Calculations with SevenNet-l3i5, run in SevenNet, are used to find the pressure that brings the mean nearest-neighbour distance of LiBiO3 (R-3c) to 1.93 Å, allowing 0.01 Å either way. Any answer has to come from a short list, since runs are available at 0, 2.5, 5 and 7.5 GPa and nowhere in between.

At 0 GPa, the starting point, the result is 1.97 Å. Because pressure usually brings the atoms closer together, a value that is too high points towards 2.5 GPa. Running that setting yields 1.95 Å. A linear estimate from the last two runs points to roughly 5.0 GPa, so the next run is at 5 GPa, the nearest available, giving 1.93 Å. Close enough to the target of 1.93 Å, that result ends the search.